Search among 10 crystals that contain aluminium for a mean nearest-neighbour distance of 2.0382 Å, within 0.0200 Å. Method: PBEsol in VASP, one candidate per run. Candidates, with mean atomic mass as already known:

```
candidate    structure  mean atomic mass (u)
Al3InAs3P           Pm                 56.44
Al2In3Sb2P3         Cm                 73.49
AlGaFe2Co4      P4/nmm                 55.52
Al3SbN2           Imm2                 38.45
LiAl2Pt        Heusler                 64.00
VAlO3              R32                 25.18
AlGa3As2P2        P3m1                 55.99
ZrAlMoN3          I4mm                 42.70
Y2AlIn3N6         Amm2                 52.77
Al4Co3            C2/m                 40.68
```

The choice relies on earlier results for crystals that contain aluminium: where the mean atomic mass is higher, the mean nearest-neighbour distance is mostly larger. The first candidate is LiAl2Pt, with a mean nearest-neighbour distance of 2.6141 Å. Too high. Next is Al3SbN2, with the lower mean atomic mass of 38.45 u, giving 2.0483 Å. This crystal satisfies the search for 2.0382 Å. Total: two runs.